Using VASP with rSCAN, candidates from 12 crystals of space group R-3m are calculated one by one until the band gap matches 2.5 eV within 0.1 eV. Before these calculations, the structures had been relaxed with another method, PBE. Known in advance is the mean atomic mass of each candidate, as listed here:

```
candidate,mean atomic mass (u)
Cd2AsCl,83.80
BaNb2Bi2O11,57.32
NaCrO2,26.75
Hf3NbC4,84.55
BeAu4O6,81.17
CsPt2Se3,126.66
BaNb2V2O11,37.56
NaLiAs2F12,25.48
AlAgO2,41.71
Ni4PdPt,89.38
ScAlBi2,122.47
BeCu4O6,32.65
```

The choice is guided by earlier results for crystals of space group R-3m, where a smaller band gap is mostly found together with a higher mean atomic mass.

Starting with Ni4PdPt, the result is 0.0 eV.

Too low. A lower mean atomic mass is needed, so BaNb2V2O11 (37.56 u) is next, giving 2.5 eV.

Here the search ends, since this is the crystal we wanted.